At which strain along [110] under uniaxial stress does the minimum direct gap of PbTiO3 (P4mm) reach 2.920 eV, within 0.005 eV? This is answered here by calculations with revPBE in Quantum ESPRESSO. The data set covers the settings -1.5, -0.75, 0, +0.75 and +1.5 % and no others.

At -0.75 %, the starting point, the result is 2.936 eV. The value is above the target. One run alone does not show the direction, so we try 0 % next and obtain 2.960 eV. A linear estimate from the last two results puts the target near -1.25 %. We run the closest available setting, -1.5 %, and obtain 2.911 eV. The target of 2.920 eV lies between the results for -1.5 % and -0.75 %, which are neighbouring settings, but neither result is within the tolerance. The closer of the two is -1.5 %, at 2.911 eV. A straight line between the two results reaches the target at about -1.23 %.

The table below lists every run described above, in the order in which it was carried out.

```
strain (%)  minimum direct gap (eV)
-0.75                         2.936
0                             2.960
-1.5                          2.911
```